### Selecting from films that contain germanium by surface energy

The task is to find which of 12 films that contain germanium has a surface energy of 2.153 J/m², within 0.070 J/m². The surface energy is calculated for one candidate at a time, with LDA in CP2K.

Each candidate has already had its mean nearest-neighbour distance calculated, and these earlier results are summarised below.

```
candidate	crystal structure	film	mean nearest-neighbour distance (Å)
SiGeO4(001)	P2_1/c	9.3 Å	1.72
MoSiGe(110)	I4mm	11.5 Å	2.54
CdGeO3(11-20)	R-3c	7.9 Å	1.91
SiGe2Pb(11-20)	P3m1	6.3 Å	2.46
CoGe(001)	P2_13	7.0 Å	2.30
GeSnTeS(11-20)	R3m	4.2 Å	2.55
Ge3N4(0001)	P6_3/m	4.6 Å	1.76
Sc2GeS4(100)	I-4m2	7.8 Å	2.44
Si3Ge2C(11-20)	P3m1	5.4 Å	2.13
SiGePbC(11-20)	P3m1	3.8 Å	1.98
Cu2GeSe3(010)	Imm2	17.5 Å	2.33
Ge3TeSeS(010)	Cm	5.9 Å	2.46
```

To decide which candidate to try, we rely on earlier results for films that contain germanium, in which those with a larger mean nearest-neighbour distance mostly have a lower surface energy.

1. Cu2GeSe3(010) is calculated first, and its surface energy is 0.470 J/m².
2. As this falls short, the next choice is SiGeO4(001), whose mean nearest-neighbour distance of 1.72 Å is smaller, and its result is 2.195 J/m².

The search is thus finished after two runs, since this crystal is the one we set out to find.